Calculations with PBE, run in the unnamed plane-wave code, can tell us at which share of Si replaced by Ge the lattice parameter a of Si (Ia-3) comes to 7.06 Å, within a tolerance of 0.02 Å. It helps to keep in mind that the calculations cover just 0, 37.5, 50, 87.5 and 100 %, and nothing beyond these settings.

A first calculation at 0 % yields 6.66 Å.

The first run already used a setting at one end of the available range, and its result came out too low. That leaves only settings on one side to try, so the next run uses 37.5 %. It gives 6.79 Å.

The last step went the right way but not far enough, so the next run is at 50 %, further on. It gives 6.84 Å.

That was a move in the right direction, though it fell short. Going further, to 87.5 %, gives 7.00 Å.

The result has moved toward the target but has not reached it, so we continue to 100 % and get 7.06 Å.

That result lies within the tolerance, and the search ends here, after five runs.